Tuning the minimum direct gap of Hf2TiSiO8 (Cmm2) by biaxial strain in the (001) plane

The study seeks the biaxial strain in the (001) plane at which Hf2TiSiO8 (Cmm2) has a minimum direct gap of 2.190 eV, within 0.006 eV. We run WC in ABINIT 10.8.3 to find it. A relaxation with PBEsol precedes these calculations and fixes the structures. Runs are available at -3, -2, -1 and 0 % and at no other setting.

At -3 %, the first calculation yields 2.234 eV.
With the first run at an end setting already too high, the search continues in the one direction left open. It tries -1 % and obtains 2.148 eV.
The linear estimate from the last two runs points to about -2.0 %, so we run at -2 %, the closest available setting. It yields 2.186 eV.
With this the search reaches 2.190 eV within the tolerance and stops.

We collect all runs in the following table, in the order in which they are made.

| strain (%) | minimum direct gap (eV) |
|---|---|
| -3 | 2.234 |
| -1 | 2.148 |
| -2 | 2.186 |